On the share of Sn replaced by Zr required for a given volume per atom in SnO2 (C2/m)

At which share of Sn replaced by Zr does the volume per atom of SnO2 (C2/m) reach 14.713 Å³, within 0.040 Å³? This was determined by HSE06 calculations in the unnamed code. Calculations are available only at 0, 25, 50, 75 and 100 %.

At 25 %, the initial calculation yields 14.162 Å³.

The result lies too low, and one run alone does not indicate the direction of change. A second calculation at 50 % yields 14.375 Å³.

Fitting a straight line to the two most recent points suggests about 90 %. The closest setting that can be used is 100 %, where the result is 14.720 Å³.

As this lies within the tolerance around the target value, 14.713 Å³, the search stops here after three runs.